At which pressure does the longitudinal speed of sound of AlRh (CsCl type) come to 6.612 km/s, within a tolerance of 0.010 km/s? This is established through calculations with PBEsol using VASP 6.6.1. Results can be obtained at 0, 1.5, 3 and 6 GPa, and at no other settings.

The starting point is 0 GPa, which gives 6.502 km/s. The search began at the edge of the range of settings, where the computed value proved too low. All remaining candidates lie on a single side, and among them 3 GPa is examined next, with a result of 6.645 km/s. With the target bracketed by the runs at 0 GPa and 3 GPa, an intermediate setting of 1.5 GPa is tried, giving 6.574 km/s. No available setting reproduces the target of 6.612 km/s within the tolerance. It lies between the results for the neighbouring settings 1.5 GPa and 3 GPa, of which 3 GPa comes closer, giving 6.645 km/s. A straight line through the two results reaches the target at approximately 2.3 GPa.